The aim is to find the biaxial strain in the (001) plane at which the volume per atom of ZnBi (Pbca) reaches 26.846 Å³, within 0.070 Å³, using PBEsol calculations in VASP 6.6.1. For now, the runs are limited to the settings 0, +1.5, +3 and +4.5 %.

Starting at +3 %, the calculation gives 27.050 Å³. At present the value is too high. Physics tells us that stretching a crystal usually gives it more volume, so 0 % comes next. Its result is 26.274 Å³. The results at 0 % and +3 % lie on either side of the target. A run at +1.5 %, between them, gives 26.692 Å³. No available setting gives a result within the tolerance. The target 26.846 Å³ falls between the results for +1.5 % and +3 %, two neighbours, and +1.5 % comes closest at 26.692 Å³. Interpolating in a straight line gives about +2.1 %.

For reference, all runs carried out so far are collected here in the order they were made.

```
strain (%)  volume per atom (Å³)
3                         27.050
0                         26.274
1.5                       26.692
```